The question for this entry: at which strain along [001] under uniaxial stress does the volume per atom of Th3B2C3 (P2/m) reach 15.247 Å³, within 0.020 Å³? We answer it with PBEsol calculations in the unnamed code. Calculations can be done at -2, -1, 0, +1 and +2 %, and at no other setting.

The first run, at +1 %, gives 15.513 Å³. The current result is too high. It helps to recall that stretching a crystal usually gives it more volume. Following that, we moved to −1 %, with a result of 15.339 Å³. From the last two runs, a straight line predicts the target at roughly −2.1 %. The nearest setting on offer is −2 %. It yields 15.240 Å³. The result lies within the tolerance, and we stop the search at this point.